This section describes a search for the shear strain between [11-20] and [0001] that brings the minimum direct gap of PtS2 (CdI2 type) to 1.39 eV, within a tolerance of 0.01 eV. All runs used DD-r2SCANH in the unnamed plane-wave code. Before these calculations, the structures were relaxed with a different method, HSE06+D3. The setting can take only the values 0, +2.25, +4.5 and +6.75 %, and no other values were available for the calculations.

The first run, at 0 %, gives 1.46 eV. Because the first run was made at an extreme setting and its value came out too high, the search can move in one direction only. With +4.5 %, the result is 1.33 eV. The linear estimate based on the last two runs is about +2.4 %. At +2.25 %, the nearest setting available, the result is 1.39 eV. With this, the target of 1.39 eV is met within the tolerance, and the search is finished after three runs.